We look for a formation energy of -0.72 eV/atom, within 0.08 eV/atom, among 8 crystals of four elements. Each candidate gets its own revTPSS calculation in VASP 6.6.1.

The mean nearest-neighbour distance of every candidate has been calculated before. These values appear in the table.

\begin{tabular}{lrr}
\hline
candidate & structure & mean nearest-neighbour distance (Å) \\
\hline
Ti2Pt2SiGe & P-4m2 & 2.5417 \\
Mg2NbAlO6 & Fm-3m & 2.0277 \\
In4BiSbP2 & Pmm2 & 2.6735 \\
Sr2NbBiO6 & I4/m & 2.1678 \\
HfTaSiC & R3m & 2.3344 \\
Ti2VWSi4 & Pmmm & 2.5110 \\
Al3Ga3WO12 & R3 & 1.8980 \\
SrCaMg4Sb4 & C2/m & 2.9478 \\
\hline
\end{tabular}

Earlier results for crystals of four elements show that a larger mean nearest-neighbour distance mostly goes with a higher formation energy. This guides the choice among these candidates. The search begins with Ti2VWSi4. The result is -0.44 eV/atom. The result is above the target, so we pick a crystal with a smaller mean nearest-neighbour distance. This is HfTaSiC, with 2.3344 Å. It yields -0.65 eV/atom. The result matches the target within the tolerance. The search ends with this crystal after two runs.